Search over biaxial strain in the (001) plane for a chosen density of Mo4Te7Se (Pm)

For Mo4Te7Se (Pm), the biaxial strain in the (001) plane is varied until the density reaches 7.74 g/cm³ within 0.02 g/cm³. All runs use rev-vdW-DF2 in VASP. The set of permitted settings is limited to -1.5, 0, +1.5 and +3 %.

The first run, at +3 %, gives 7.25 g/cm³. The current value is too low. Since stretching a crystal usually lowers its density, the next run uses 0 %, which gives 7.57 g/cm³. The linear estimate from the last two runs is about -1.6 %. The run at -1.5 %, the closest available setting, gives 7.74 g/cm³. The run at -1.5 %, with 7.74 g/cm³, meets the target of 7.74 g/cm³. In total the search needed three runs.